Which of these 13 crystals that contain silver has a formation energy of -1.9956 eV/atom, within 0.0800 eV/atom? We find out by running AM05 in SIESTA on one candidate at a time. Here is the mean nearest-neighbour distance for each candidate, taken from earlier calculations.

| candidate | mean nearest-neighbour distance (Å) |
|---|---|
| InCuAg2 (I-4m2) | 2.84 |
| InAg9GeBi (P3m1) | 2.90 |
| AgHgS (Cmcm) | 2.48 |
| LiAgF (P2/m) | 2.12 |
| Al2CuAgTe4 (I-4) | 2.63 |
| In2Ag2Bi (Cm) | 3.00 |
| Cd2AgAuPb2 (F222) | 2.93 |
| AgSbO3 (R-3c) | 2.10 |
| NaLu2AgO4 (I-4m2) | 2.24 |
| TaAgO3 (R-3c) | 2.07 |
| InAgSb2 (C2/m) | 3.00 |
| Hf2Ag (I4/mmm) | 2.96 |
| LiZn3Ag4 (Im-3m) | 2.69 |

Here the mean nearest-neighbour distance helps us. For crystals that contain silver, earlier results show that a larger mean nearest-neighbour distance mostly means a higher formation energy, so we pick candidates accordingly. First up is LiAgF. It comes out at -1.5021 eV/atom. Since we're above the target, we try TaAgO3, with its smaller mean nearest-neighbour distance of 2.07 Å. It gives -2.0418 eV/atom. That matches what we want, so this crystal is our answer.